The aim is to find, among 11 yttrium-doped crystals that contain oxygen, a crystal whose change in volume per atom is 2.55 % within 0.20 %. We calculate one candidate after another, using r2SCAN in the unnamed code. Earlier calculations provide the distance to the site's neighbours of every candidate. We collect them in the following table.

| candidate | crystal structure | defect | mean distance to neighbours (Å) |
|---|---|---|---|
| SrTiO3 | I4/mcm | Y-doped, cell of 40 atoms | 2.678 |
| Zr3HfO8 | I-42m | Y-doped, cell of 48 atoms | 2.249 |
| LiNbO3 | R3c | Y-doped, cell of 40 atoms | 2.228 |
| Ba5Ta4O15 | P-3m1 | Y-doped, cell of 24 atoms | 2.773 |
| LaCO | C2/m | Y-doped, cell of 24 atoms | 2.314 |
| VO2 | P4_2/mnm | Y-doped, cell of 24 atoms | 2.199 |
| BaSrHfTiO6 | F-43m | Y-doped, cell of 40 atoms | 2.733 |
| CuScO2 | P6_3/mmc | Y-doped, cell of 32 atoms | 2.232 |
| ScAlIn2O6 | R3 | Y-doped, cell of 40 atoms | 2.222 |
| ScNbO4 | P2/c | Y-doped, cell of 24 atoms | 2.249 |
| ScTaO4 | P2/c | Y-doped, cell of 24 atoms | 2.242 |

Earlier results for yttrium-doped crystals that contain oxygen show that those with a larger distance to the site's neighbours mostly have a smaller change in volume per atom, and we use this to guide the choice.

We start with Y-doped Zr3HfO8, which gives 1.02 %. To bring the result up, we choose Y-doped ScAlIn2O6, whose distance to the site's neighbours is smaller at 2.222 Å. The calculation gives 3.85 %. The result is above the target, so we pick a crystal with a larger distance to the site's neighbours. Y-doped CuScO2, at 2.232 Å, gives 2.53 %. Its value matches the target of 2.55 % within the tolerance, so this is the crystal the search was meant to find.